### Identification of a crystal with a target formation energy among crystals that contain zinc

The aim was to find which of 14 crystals that contain zinc has a formation energy of -0.7537 eV/atom to within 0.1000 eV/atom. Candidates were calculated one after another with MACE 0.3.16 at the MACE-MPA-0 level.

For each candidate, the mean nearest-neighbour distance obtained in earlier calculations is summarized in the table below.

| candidate | structure | mean nearest-neighbour distance (Å) |
|---|---|---|
| ZnCdO2 | P-4m2 | 2.0676 |
| MgZn3Se4 | Cm | 2.5007 |
| ZnSiBiSb | I2_12_12_1 | 2.6559 |
| ZnBe2CdO4 | Pm | 1.7683 |
| Sc2ZnO4 | spinel | 2.0714 |
| Zn2InAgSe4 | Cm | 2.5241 |
| HfZnSi2O7 | C2 | 1.7138 |
| CaZnGe2O6 | P4/mmm | 2.0222 |
| ZnGeO3 | R-3 | 1.9241 |
| ZnO | R3m | 2.0034 |
| HfZn5Ni | P4/mmm | 2.5688 |
| ZnBeO2 | Cm | 1.7442 |
| MgZnSn2O4 | Pmmm | 2.1486 |
| Zn4TeSe2O | P-42m | 2.2367 |

For crystals that contain zinc, earlier results indicate that the formation energy is mostly higher when the mean nearest-neighbour distance is larger. This relation was applied in selecting the candidates. The search was started with Zn2InAgSe4, giving -0.5458 eV/atom. Since the value exceeded the target, MgZn3Se4, with a smaller mean nearest-neighbour distance of 2.5007 Å, was calculated next, yielding -0.8477 eV/atom. Since this result lies within the tolerance, the search was concluded with this crystal.